Among 11 crystals of space group F-43m, a crystal is sought whose density equals 4.0 g/cm³ to within 0.2 g/cm³. Candidates are calculated one after the other with PBEsol in VASP.

For all candidates, the mean atomic mass is available beforehand. The values are as follows.

| candidate | mean atomic mass (u) |
|---|---|
| KEuHfNbO6 | 55.84 |
| BaCaCoWO6 | 51.62 |
| Li6PClO5 | 14.47 |
| ZrNi4Cu | 64.92 |
| Co5CuSe8 | 70.71 |
| ZnAl4CdO8 | 29.55 |
| ZrNi4Pd | 72.07 |
| CuAgPdSb | 99.90 |
| GdScIr4 | 161.85 |
| LiCuRhBi | 95.59 |
| Rb2AlGaO4 | 41.45 |

Within crystals of space group F-43m, earlier results show a higher density mostly accompanying a higher mean atomic mass, which guides the selection.

1. The first candidate is Li6PClO5, whose density comes out as 2.3 g/cm³.
2. As the value falls short of the target, the next candidate is chosen with a higher mean atomic mass. This is Rb2AlGaO4 (41.45 u), which yields 4.0 g/cm³.

Having reached the target after two runs, the search ends with this crystal.